Finding the biaxial strain in the (100) plane that gives W2MoSi6 (C222) a chosen maximum zone-centre phonon frequency without LO shift

The question is at which biaxial strain in the (100) plane the maximum zone-centre phonon frequency without LO shift of W2MoSi6 (C222) reaches 406 cm⁻¹, within 1 cm⁻¹. Calculations with PBEsol in VASP 6.6.1 are used to answer it. Calculations are available only at 0, +0.5, +1 and +1.5 %.

The initial run is made at 0 % and gives 421 cm⁻¹. The opening run, at an outermost setting, returned a value above the target. All remaining candidates lie on one side of it. The search continues with +1 %, which gives 409 cm⁻¹. The value moved toward the target but did not reach it. A run further along, at +1.5 %, gives 406 cm⁻¹. The run at +1.5 % meets the target with a value of 406 cm⁻¹. This required three runs in total.